Choosing the biaxial strain in the (001) plane for a wanted mean nearest-neighbour distance of Li4AgF5 (C2/m)

Which biaxial strain in the (001) plane brings the mean nearest-neighbour distance of Li4AgF5 (C2/m) to 1.978 Å, within 0.002 Å? PET-MAD-S 1.6+D3(BJ) calculations in UPET 0.3.1 give the answer. We can run at -1.5, -0.75, 0, +0.75 and +1.5 % only.

At 0 %, the first run gives 1.986 Å.

Because stretching a crystal usually moves its atoms apart, a value that is too high points to -0.75 % as the next setting. It gives 1.978 Å.

This meets the target of 1.978 Å within tolerance, and no further runs are needed.